The aim here is to find the biaxial strain in the (001) plane that gives SiGe3Sn2 (Imm2) a density of 4.97 g/cm³, within 0.01 g/cm³. I ran the calculations with PET-OMat-S in UPET. Runs can be done at -1, -0.5, 0, +0.5 and +1 % and at no other setting.

The first run, at 0 %, gave 4.91 g/cm³. The value so far is too low. Since stretching a crystal usually lowers its density, I moved to -0.5 %, which gave 4.94 g/cm³. A straight line through the last two runs reaches the target at about -1.00 %. The nearest setting available is -1 %, and it gave 4.97 g/cm³. Since this lies within the tolerance, no further runs were needed. The search took three runs in total.